## Finding a crystal with a wanted band gap among crystals that contain aluminium

The question is which of 16 crystals that contain aluminium has a band gap of 4.016 eV, within 0.200 eV. We calculate the band gap with GLLB-SC in GPAW, one candidate at a time. The crystal structures were relaxed beforehand with PBE, a different method from the one used for these values. To guide the choice, the table gives the mean atomic mass of every candidate, which we already have.

```
candidate	structure	mean atomic mass (u)
TiAl2PbO6	I-42m	40.50
Sc2AlGaB2N6	Cm	24.36
AlGa3O6	Cm	33.21
AlGa2BAs4	Pm	59.62
Al2GaP3	Cmc2_1	36.10
Al3In2BN6	P3m1	33.79
Al2Ga4Sb3P3	P-4m2	65.92
InAlN2	R3m	42.45
AlGa2P3	I-4m2	43.23
Sc2Al3BN6	P3m1	22.14
AlGaIn2P4	Pmm2	56.28
AlGaIn2N4	P222_1	47.80
ScAlSi2O7	C2	21.83
Al2Cu2SbPCl2	C2	50.59
Mg3Al2N4	C2/c	20.32
AlGaIn2N4	Aem2	47.80
```

Within crystals that contain aluminium, earlier results link a higher mean atomic mass to a smaller band gap in most cases. This relation shapes the choice of candidates.

1. We started with AlGaIn2N4 (P222_1), which gives 1.769 eV.
2. The target lies higher, so we went to a crystal with a lower mean atomic mass: Al3In2BN6, at 33.79 u, which gives 0.794 eV.
3. For Al3In2BN6 the value went the wrong way, which shows that the mean atomic mass alone does not decide the outcome. Since the value is too low, we picked Mg3Al2N4, which has a lower mean atomic mass of 20.32 u. The result is 4.775 eV.
4. A linear estimate from the two most recent results gives a mean atomic mass of about 22.89 u. The nearest remaining crystal is Sc2Al3BN6, with 22.14 u, and it gives 4.326 eV.
5. The target lies lower, so we went to a crystal with a higher mean atomic mass: Sc2AlGaB2N6, at 24.36 u, which gives 4.062 eV.

This crystal is the one we were looking for, so the search stops here.